To find which of 12 crystals that contain lutetium has a band gap of 3.6 eV within 0.2 eV, candidates are calculated singly with PBEsol in VASP. For each candidate, the mean nearest-neighbour distance is known from earlier calculations:

| candidate | mean nearest-neighbour distance (Å) |
|---|---|
| LuAu (CsCl type) | 3.0044 |
| LuAlGa2Se6 (R3) | 2.5362 |
| LuTaO4 (Pnc2) | 1.9597 |
| LuMgScGe2 (Cmmm) | 2.6701 |
| LaLuAl2O6 (P-3m1) | 1.9409 |
| LuTiRu2 (Heusler) | 2.7404 |
| LuYSiGeO7 (P1) | 1.7795 |
| LaLuO3 (C2/m) | 2.2519 |
| LuBSe3 (R-3c) | 2.1157 |
| NaLuCo4O8 (F-43m) | 1.9350 |
| LuPt5 (P6/mmm) | 2.7073 |
| LaLuY2O6 (Cm) | 2.2451 |

Earlier results for crystals that contain lutetium show that those with a larger mean nearest-neighbour distance mostly have a smaller band gap. This trend guided the choice of candidates.

For LuAu, the first candidate, the band gap comes out as 0.0 eV.

Too low, so the search moves to a smaller mean nearest-neighbour distance. LaLuY2O6, with 2.2451 Å, gives 4.0 eV.

A straight line through the last two results puts the target at a mean nearest-neighbour distance of about 2.3210 Å. LaLuO3 comes nearest among those left, at 2.2519 Å, and gives 3.8 eV.

This is the crystal sought. The search took three runs.